# Screening crystals that contain carbon for a chosen minimum direct gap

Aim: find which of 12 crystals that contain carbon reaches a minimum direct gap of 0.656 eV, give or take 0.100 eV. Method PBEsol, program SIESTA, one crystal at a time. The geometries come from an earlier relaxation with PBE. The mean atomic mass is already known for every candidate:

| candidate | mean atomic mass (u) |
|---|---|
| HfSnC2 (Cm) | 80.31 |
| TiSiC2 (P3m1) | 24.99 |
| Li2CO3 (C2/c) | 12.31 |
| VGaC2 (P3m1) | 36.17 |
| Hf2Si3C5 (P3m1) | 50.13 |
| GeC7 (P-43m) | 19.59 |
| Si3C3N8 (R3) | 16.60 |
| Zn6TeCN2 (Pmn2_1) | 55.99 |
| TiSiC2 (P6_3mc) | 24.99 |
| HfSi6C7 (R3m) | 30.79 |
| CO2 (Fd-3m) | 14.67 |
| Si2CN4 (Aea2) | 17.74 |

For crystals that contain carbon, earlier results suggest that the minimum direct gap is mostly smaller where the mean atomic mass is higher. I pick candidates on that basis.

First candidate: HfSi6C7. Its minimum direct gap comes out as 1.226 eV. Above target, so I go to VGaC2, with a higher mean atomic mass of 36.17 u, and get 1.210 eV. Since the value is too high, I pick Hf2Si3C5, whose mean atomic mass is higher at 50.13 u. Result: 1.117 eV. Too high. I switch to a higher mean atomic mass, choosing Zn6TeCN2 at 55.99 u: 0.669 eV. It matches 0.656 eV within the tolerance, so this is the crystal I wanted.